Our target is an electron affinity of 2.2 eV, within 0.1 eV, among 9 films that contain oxygen. Candidates are calculated one at a time with PBEsol in CP2K. All structures were taken from an earlier relaxation with r2SCAN. We start from the band gap values of the candidates, which earlier calculations have already provided.

```
candidate	crystal structure	film	band gap (eV)
MgZnO2(11-20)	P3m1	4.9 Å	2.2
HfGeO4(010)	Cmmm	9.9 Å	0.9
HfO2(001)	P4_2/mnm	6.4 Å	4.2
YNbO4(001)	P2/c	10.5 Å	3.5
TaNbO5(010)	P2_1/m	5.7 Å	2.2
LiGaPb2O6(10-10)	P-31m	9.3 Å	0.4
MgBi2O6(100)	P4_2/mnm	7.3 Å	0.7
In2O3(100)	C2/m	17.4 Å	0.7
Sr2TaGaO6(100)	I4/m	8.3 Å	3.0
```

For films that contain oxygen, earlier results indicate that the electron affinity is mostly smaller where the band gap is larger. We rely on this when choosing candidates.

For LiGaPb2O6(10-10), the first candidate, we obtain 5.7 eV. Since the value is too high, the next candidate should have a larger band gap. We chose YNbO4(001), with 3.5 eV, and found 3.8 eV. To bring the result down, we pick a crystal with a larger band gap, namely HfO2(001) (4.2 eV), and obtain 2.2 eV. This is within the tolerance of the target value, so this crystal is the one we were looking for, found after three runs.